The aim is to find which of 8 crystals with the zinc-blende structure has a minimum direct gap of 4.4 eV, within 0.1 eV. The minimum direct gap is calculated for one candidate at a time with PBE0 in PySCF 2.15.1. Before these calculations, the structures were relaxed with a different method, PBEsol. Each candidate's mean atomic mass is known in advance and is given in the following table.

```
candidate	mean atomic mass (u)
TiC	30
CdS	72
BAs	43
ScN	29
BN	12
BSb	66
BP	21
CdSe	96
```

The next candidate was chosen using a trend from earlier results for crystals with the zinc-blende structure: a higher mean atomic mass mostly goes with a smaller minimum direct gap. The first calculation, for BAs, gives 4.9 eV. The value lies above the target. The next candidate, BSb, has a higher mean atomic mass of 66 u and gives 4.4 eV. This is within the tolerance, and the search ended after two runs with this crystal.